Search over biaxial strain in the (0001) plane for GaN (wurtzite). Target in-plane stress: −9.4 GPa within 0.9 GPa. Each run is a PBEsol calculation in VASP. The choice is limited to -2, -1, +1 and +2 %. Runs at other settings are not possible.

Starting point: −1 %. Result: −4.5 GPa. More stretching needs more tensile stress. The value so far is too high. So −2 % is tried next. It gives −9.2 GPa. The target was −9.4 GPa. This result is within the tolerance. No further runs are needed.